Our aim was to identify, among 9 crystals of space group Imm2, a crystal with a band gap of 1.334 eV to within 0.050 eV. Each candidate's band gap was calculated in turn with LDA in GPAW. The structures used here were relaxed beforehand with r2SCAN.

The table below gives the mean atomic mass of each candidate, which was known before the search began.

```
candidate    mean atomic mass (u)
ZnCd2SeS2                   72.22
In4Cu4Se7S                  81.15
Zn2SiH2O5                   24.09
MgCd2SeS2                   65.37
GeSb2Te2Se2                104.18
AlGa2As2P                   57.87
TaNbAsP                     94.94
YSc2AlInN5                  39.07
Al2GaAsP2                   43.43
```

The selection was guided by the trend seen earlier for crystals of space group Imm2, in which a higher mean atomic mass mostly comes with a smaller band gap. We began with TaNbAsP and obtained a band gap of 0.000 eV. That was lower than wanted, so the search continued with AlGa2As2P, which has a lower mean atomic mass at 57.87 u. Its result was 1.167 eV. Following a straight line through the previous two results, we looked for a mean atomic mass near 52.57 u. The best match left was Al2GaAsP2, with 43.43 u, and it gave 1.357 eV. This is the crystal that was sought, so the search ended here after three runs.